This section searches 8 crystals of the WC type for a basal-plane Drude plasma energy of 5.2 eV within 0.1 eV, calculating one candidate at a time with PBE in FLEUR MaX-R8.1. Structural relaxation preceded the calculations and was carried out with PBEsol. The following table lists the candidates together with their Fermi velocity, taken from earlier calculations.

| candidate | mean Fermi velocity (×10⁵ m/s) |
|---|---|
| MoP | 6.292 |
| CdPd | 7.924 |
| LiPt | 8.696 |
| AlCu | 8.303 |
| TiAl | 2.946 |
| LiPd | 7.502 |
| ZnPt | 7.181 |
| GaAg | 11.736 |

The selection relies on a trend found earlier for crystals of the WC type: a higher Fermi velocity mostly accompanies a higher basal-plane Drude plasma energy.

Starting with GaAg, one obtains 7.7 eV. The result exceeds the target. The next candidate is therefore MoP, whose Fermi velocity is lower at 6.292 ×10⁵ m/s. Its result is 5.2 eV. Since this crystal matches the target of 5.2 eV, the search concludes with it.